At which thickness of a film with (110) faces does the surface energy of BN (zinc blende) come to 2.63 J/m², within 0.02 J/m²? I answered this with calculations using MACE-MPA-0 in MACE 0.3.16. Only 3.8, 5.1, 6.4 and 7.7 Å can be used as settings.

A first run at 6.4 Å results in 2.82 J/m².

The value is too high. Since one run alone does not indicate the direction, I tried 7.7 Å next and obtained 2.85 J/m².

That moved the result away from the target, so the next run was on the other side, at 5.1 Å. It yields 2.63 J/m².

The value is within the tolerance, so the search was complete after three runs.